We look for a crystal with a minimum direct gap of 1.687 eV, allowing 0.050 eV, among 14 crystals of space group Cm. One candidate at a time is calculated with r2SCAN in the unnamed plane-wave code. Before these calculations, the structures had been relaxed with another method, PBEsol.

Before the search begins, the mean atomic mass is already available for every candidate, as shown below.

| candidate | mean atomic mass (u) |
|---|---|
| In4Te3O3 | 89.01 |
| Ga3InAs4 | 77.96 |
| AlGaIn2As3P | 72.76 |
| Ga3InN4 | 47.50 |
| Si4Ge6SnPb | 72.84 |
| Ge2Bi2Te5 | 133.47 |
| AlGa3P2N2 | 40.76 |
| GaInAsP | 72.61 |
| AlIn4Sb2P3 | 82.27 |
| VGaC2 | 36.17 |
| Bi2Sb2Te5S | 133.15 |
| Mg5CdO6 | 27.49 |
| ZnSiO3 | 28.29 |
| Ga3InP4 | 55.99 |

For crystals of space group Cm, previous results suggest a simple guide: where the mean atomic mass is higher, the minimum direct gap is mostly smaller. The candidates are picked with this in mind.

1. The first candidate is Mg5CdO6, with a minimum direct gap of 2.922 eV.
2. That is too high, so the next candidate has a higher mean atomic mass: AlIn4Sb2P3, with 82.27 u. It gives 0.314 eV.
3. Joining the last two results by a straight line, the target falls at a mean atomic mass of roughly 53.43 u. Among those left, Ga3InP4 with 55.99 u is nearest, and its result is 1.471 eV.
4. A linear estimate through the last two results gives a mean atomic mass of about 51.08 u. Next is Ga3InN4, with 47.50 u, the closest among the remaining candidates. The result is 1.411 eV.
5. With Ga3InN4 the value moved away from the target. The mean atomic mass is a useful guide but not a complete one, so we continue. Since the result lies below the target, we turn to a crystal with a lower mean atomic mass. This is VGaC2, at 36.17 u, and it gives 0.761 eV.
6. This is a step in the wrong direction. For VGaC2 the mean atomic mass did not predict the result well, which shows that other factors matter too. The search goes on. Since the result lies below the target, we turn to a crystal with a lower mean atomic mass. This is ZnSiO3, at 28.29 u, and it gives 1.687 eV.

This is close enough to 1.687 eV, so this crystal is the answer to the search.